Question: at which share of Ga replaced by In does the maximum zone-centre vibration frequency of GaN (wurtzite) reach 617 cm⁻¹, within 6 cm⁻¹? We answer this with PBEsol calculations in the unnamed code. Only the settings 0, 12.5, 50, 75 and 100 % are available for runs.

The first run, at 0 %, gives 680 cm⁻¹. Run one sat at the edge of the available settings. The value it gave was too high. So the search can only move one way from here. Next up is 12.5 %, which gives 679 cm⁻¹. The direction was right, but the step was too small. The next run is at 50 %, and it gives 646 cm⁻¹. From a linear estimate, the target lies at about 83 %. We pick 75 %, the nearest available setting, and get 619 cm⁻¹. That is within the tolerance of the target. The search ends here.